Goal: the strain along [010] under uniaxial stress where Ga6Bi5Sb (Cm)'s mean nearest-neighbour distance comes to 2.711 Å, within 0.002 Å. Calculations are done with PET-MAD-S 1.6 in UPET 0.3.1. The choice of setting is limited to -4.5, -3, -1.5 and 0 %.

We begin at 0 % and get 2.724 Å.
At this point the value is too high. The next setting follows from a known fact: stretching a crystal usually moves its atoms apart. So we take −3 %. This gives 2.708 Å.
The target is between the values at −3 % and 0 %. We try −1.5 % and get 2.717 Å.
Settings −3 % and −1.5 % are neighbours. The target 2.711 Å lies between their results. Neither result is close enough. −3 % comes closest, with 2.708 Å. On a straight line between the two, the target is reached at about −2.5 %.